# Which share of Si replaced by Sn gives Si3Ge3N8 (P-6) the lattice parameter a we want?

I want the lattice parameter a of Si3Ge3N8 (P-6) to come to 8.118 Å, within 0.020 Å, and I search for the share of Si replaced by Sn that achieves this with rev-vdW-DF2 calculations in CP2K 2026.2. Runs are available at 0, 33.3, 66.7 and 100 % and at no other setting.

My first run, at 100 %, gives 8.497 Å.

My first run already used a setting at one end of the range, and its value came out too high. That leaves only settings on one side, so I try 33.3 % next. It gives 8.121 Å. This meets the target of 8.118 Å within the tolerance, and the search stops.